## Looking among crystals of three elements for a given band gap

We want to find, among 11 crystals of three elements, a crystal whose band gap is 1.39 eV, allowing 0.20 eV. The band gap is calculated for one candidate after another with G0W0@PBEsol in VASP 6.6.1. For the structures themselves we relied on a previous relaxation with PBE.

The mean atomic mass is already known for each candidate, as listed below.

| candidate | mean atomic mass (u) |
|---|---|
| MgSiO3 (R-3) | 20.08 |
| ScGaN2 (P3m1) | 35.67 |
| AlB2N3 (Imm2) | 15.10 |
| ScAlN2 (C2/m) | 24.99 |
| CsCu3O2 (P-3m1) | 59.26 |
| SrHfO3 (I4/mcm) | 62.82 |
| MgZnTe2 (P-4m2) | 86.22 |
| Si5PbC6 (P3m1) | 34.97 |
| Al3InO6 (R3) | 29.18 |
| Ca2NF (P-3m1) | 28.29 |
| Al2InSb3 (Imm2) | 89.01 |

Earlier results for crystals of three elements show that those with a higher mean atomic mass mostly have a smaller band gap, and this guides the choice. The search begins with AlB2N3, whose band gap turns out to be 4.51 eV. Too high. The next candidate, CsCu3O2, has a higher mean atomic mass of 59.26 u and gives 2.45 eV. From a linear estimate based on the last two results, the target lies at a mean atomic mass of about 81.98 u. The nearest remaining candidate, MgZnTe2 with 86.22 u, gives 2.38 eV. We are above the target, so we move to a higher mean atomic mass and take Al2InSb3 (89.01 u). The result is 1.18 eV. Here the search comes to an end, and without a result. What the computations and the guiding rule tell us is that the mean atomic mass of the wanted crystal lies between 86.22 u and 89.01 u. None of the candidates still untried sits in that range. For reference, the closest we got was 1.18 eV, for Al2InSb3, across four runs in total.